Which thickness of a film with (100) faces gives Ta8Pt (I4/mmm) the wanted density of states near the Fermi level

At which thickness of a film with (100) faces does the density of states near the Fermi level of Ta8Pt (I4/mmm) reach 0.878 states/eV per atom, within 0.010 states/eV per atom? This is answered with optB88-vdW calculations in CP2K. r2SCAN was used beforehand to relax the crystal structures. The accessible settings are limited to 4.8, 9.6, 14.4 and 19.2 Å, and no intermediate values can be run.

Starting at 4.8 Å, the result is 1.143 states/eV per atom.

With the first run at the end of the available range and its result too high, all remaining candidates lie on one side. 9.6 Å is tried next and gives 1.137 states/eV per atom.

This moved toward the target without reaching it, so 19.2 Å is tried next and gives 0.879 states/eV per atom.

This meets the target of 0.878 states/eV per atom within the tolerance, and no further runs are needed after three runs.